Calculations with PBEsol, carried out in the unnamed code, are used to find the pressure that brings the density of Na9Ga4 (Cmcm) to 2.554 g/cm³, within 0.020 g/cm³. Of all possible settings, only 0, 1, 2 and 3 GPa are covered by calculations.

A first calculation at 0 GPa returns 2.404 g/cm³. Given that pressure raises the density, and that the present result is too low, the search continues with 1 GPa. The value there is 2.542 g/cm³. The search is complete after two runs, since the result lies within the tolerance.